For Si6GeC5 (Cm), the biaxial strain in the (001) plane is varied until the volume per atom reaches 12.051 Å³ within 0.050 Å³. Each run is a PET-OMAD-S calculation in UPET. Results are available for -1.2, 0, +1.2 and +2.4 %, and nowhere in between.

A first calculation at 0 % yields 11.699 Å³. So far the result is too low, and stretching a crystal usually gives it more volume. This points to +1.2 % as the next setting. It gives 11.926 Å³. Following a straight line through the last two points, the target should be reached near +1.9 %. At +2.4 %, the closest available setting, the result is 12.158 Å³. Although the target of 12.051 Å³ lies between the results for +1.2 % and +2.4 %, no available setting reaches it within the tolerance. These two settings are neighbours. The closest result belongs to +2.4 %, at 12.158 Å³, and interpolating linearly gives about +1.8 % for the target.